The refractive index of crystals that contain scandium and a search for a chosen value

We are looking for a crystal among 8 crystals that contain scandium whose refractive index is 2.49 to within 0.02. The refractive index is calculated for one candidate after another, using PBEsol in the unnamed code. The table below lists the band gap for each candidate, taken from earlier calculations.

```
candidate	band gap (eV)
LaSc2F9 (Cmmm)	6.10
Y7ScO12 (Pm)	2.68
ScVO4 (I4_1/a)	2.40
ScAl2InN4 (P3m1)	1.56
LuY2ScO6 (Cm)	3.90
ScTaPb2O6 (P2_1/c)	2.55
ScInN2 (Fd-3m)	1.63
ScInO3 (Cm)	2.41
```

For crystals that contain scandium, earlier results show that the band gap and the refractive index mostly move in opposite directions, so that a larger band gap goes with a lower refractive index. We used this trend to pick the next candidate.

First we calculate Y7ScO12, which gives 2.22.

This is too low, so we next take a crystal with a smaller band gap: ScInN2, whose band gap is 1.63 eV. It gives 3.03.

Drawing a straight line through the last two results, we expect the target near a band gap of 2.33 eV. The closest remaining candidate is ScVO4 (2.40 eV), which yields 2.48.

That matches the target of 2.49, and so this crystal is the one sought. The search took three runs in total.